**AlAs (zinc blende): minimum optical phonon frequency against strain along [111] under uniaxial stress**

Aim: find the strain along [111] under uniaxial stress at which AlAs (zinc blende) has a minimum optical phonon frequency of 349.9 cm⁻¹, within 0.4 cm⁻¹, using PBEsol in the unnamed code. The only available settings are -1.5, -0.75, +0.75 and +1.5 %.

The search starts at −1.5 %, which gives 355.2 cm⁻¹.
Because the first run already sits at the end of the available range and its result is too high, the search continues on the one remaining side with +0.75 %, which yields 349.9 cm⁻¹.
This meets the target of 349.9 cm⁻¹ within tolerance, and no further runs are needed.